The aim is to establish, by PET-OMat-S calculations in UPET, the share of Se replaced by Te at which the lattice parameter a of LiGaSe2 (P-4m2) equals 4.3252 Å to within 0.0200 Å. Calculations can only be run at the following settings: 0, 25, 75 and 100 %.

A first calculation at 0 % yields 3.9546 Å. The first result, taken at the end of the range, falls short of the target. That leaves settings on one side only, and 25 % is tried next, giving 4.0460 Å. Still short of the target, though moving towards it. At 75 %, further on, the result is 4.2251 Å. The step helped but did not go far enough. The next run, at 100 %, gives 4.3115 Å. The value falls within tolerance, which concludes the search after four runs.

The following table summarises every run, in the sequence in which each was made.

```
share replaced (%)   a (Å)
0                   3.9546
25                  4.0460
75                  4.2251
100                 4.3115
```